This memo reports a search among 13 crystals of space group C2/m for one with a formation energy of -2.37 eV/atom, to within 0.10 eV/atom. Candidates are calculated one after another with r2SCAN+rVV10 using the unnamed plane-wave code. Earlier calculations give the volume per atom for every candidate, as listed below.

| candidate | volume per atom (Å³) |
|---|---|
| Co2As2O7 | 11.8 |
| Mg4Zn3O7 | 9.4 |
| Zr8C3N5 | 12.4 |
| Zn2SeS | 17.3 |
| GeSnBi4Te8 | 33.4 |
| Sb4Te3S3 | 29.3 |
| Ni3RuSi8 | 13.3 |
| Ga3SeS2 | 22.6 |
| Bi4Te3S3 | 31.4 |
| ZrPtS4 | 21.1 |
| Na2Nb4O11 | 14.3 |
| As4Te3S3 | 24.9 |
| Mg4HfTiO8 | 11.1 |

Guided by earlier results for crystals of space group C2/m, where a larger volume per atom mostly came with a higher formation energy, the search picks candidates accordingly.

First up is Sb4Te3S3, at -0.18 eV/atom. Too high. Moving to a smaller volume per atom, the next candidate is Zr8C3N5 (12.4 Å³), which gives -1.72 eV/atom. That is too high, so a crystal with a smaller volume per atom is next: Mg4Zn3O7, with a volume per atom of 9.4 Å³. It gives -2.41 eV/atom. This is the crystal the search was looking for, so it ends here.